Among 13 crystals that contain germanium, we seek one with a density of states near the Fermi level of 0.65 states/eV per atom, allowing a deviation of 0.02 states/eV per atom. Each candidate is calculated separately with PBEsol, using VASP.

Earlier calculations give the volume per atom of each candidate, and these values are listed in the following table.

| candidate | structure | volume per atom (Å³) |
|---|---|---|
| HgGeSb2 | R3m | 31.63 |
| Ta2Ge | CdI2 type | 17.73 |
| Si2GeSnC2 | I-4m2 | 15.31 |
| MnGe | P2_13 | 12.84 |
| SiGePbC | P3m1 | 19.73 |
| Ni3PtGe4 | Cmmm | 13.35 |
| CoNi2IrGe4 | Pm | 13.67 |
| Ru3WGe4 | R3 | 14.38 |
| Ti3NbGe4 | Pmmm | 15.78 |
| InGeSbS4 | I-4m2 | 21.74 |
| AuIrGe2 | Pmn2_1 | 16.62 |
| TiNbGeC | R3m | 13.70 |
| AlFe6Ge2 | P-62m | 11.83 |

For crystals that contain germanium, earlier results show that the volume per atom and the density of states near the Fermi level mostly move in opposite directions, with a larger volume per atom usually meaning a lower density of states near the Fermi level. This pattern guided which candidates were tried.

The search starts with CoNi2IrGe4, whose density of states near the Fermi level comes out at 0.33 states/eV per atom.

To bring the value up, the search turns to AlFe6Ge2, which has a smaller volume per atom of 11.83 Å³. Its result is 0.85 states/eV per atom.

Drawing a straight line through the two most recent results places the target near a volume per atom of 12.54 Å³. The nearest remaining candidate is MnGe (12.84 Å³), which yields 0.66 states/eV per atom.

This crystal is therefore the one the search was looking for, found after three runs.